At which pressure does the lattice parameter a of Sr2ZrTiO6 (P4/mmm) come to 4.0070 Å, within 0.0020 Å? I answered this with PBEsol calculations in VASP. Runs can be done at 0, 2, 4 and 6 GPa and at no other setting.

The first run, at 0 GPa, gave 4.0355 Å.
The value so far is too high. Since pressure usually shortens the lattice parameters, I moved to 4 GPa, which gave 4.0056 Å.
Since this lies within the tolerance, no further runs were needed. The search took two runs in total.
Between the runs, an interpolation puts the exact value of 4.0070 Å at about 3.81 GPa.